# A crystal with a set work function among films with (001) faces that contain silicon

Goal: among 12 films with (001) faces that contain silicon, one with a work function of 4.511 eV, within 0.030 eV. Candidates run one by one with PBE in the unnamed plane-wave code.

Earlier calculations give the mean nearest-neighbour distance of each candidate:

| candidate | crystal structure | film | mean nearest-neighbour distance (Å) |
|---|---|---|---|
| NiPdSi2(001) | P2_1/m | 11.8 Å | 2.3304 |
| TiMo2Si6(001) | C222 | 6.5 Å | 2.5212 |
| PtSi(001) | Pnma | 9.0 Å | 2.4137 |
| CoIrSi2(001) | P2_1 | 18.5 Å | 2.3660 |
| Co2PtSi6(001) | Immm | 17.3 Å | 2.3269 |
| TiSi(001) | Pnma | 10.0 Å | 2.4687 |
| Mo3Si2Ge4(001) | – | 12 Å, Si at the surface | 2.6078 |
| NiSi(001) | Pnma | 8.4 Å | 2.2828 |
| Ni2SiGe(001) | P2_1/m | 17.3 Å | 2.3127 |
| Mn2SiGe(001) | P2_1 | 9.2 Å | 2.3505 |
| W2MoSi6(001) | C2/m | 8.9 Å | 2.5315 |
| CoIrSiGe(001) | P2_1 | 9.6 Å | 2.3378 |

Among films with (001) faces that contain silicon, a larger mean nearest-neighbour distance has mostly gone with a smaller work function in earlier results. The choice follows this. The first candidate, Ni2SiGe(001), gives 4.430 eV. The value lies below the target, and a candidate with a smaller mean nearest-neighbour distance is taken: NiSi(001) (2.2828 Å), which gives 4.531 eV. This crystal meets the target of 4.511 eV within tolerance. Search ends.